In this example we ask at which share of Nb replaced by Ti the density of ZrNb3B8 (P6/mmm) reaches 5.54 g/cm³, within 0.09 g/cm³. We answer the question with calculations using PBE in VASP. The available settings are limited to 0, 33.3, 66.7 and 100 %, and the answer must be sought among these.

Our starting point is 100 %, which gives 4.92 g/cm³. With the first run at an end of the range and its result too low, the remaining candidates lie on one side. 66.7 % is run next and gives 5.51 g/cm³. The value agrees with the target of 5.54 g/cm³ within the tolerance, which concludes the search after two runs.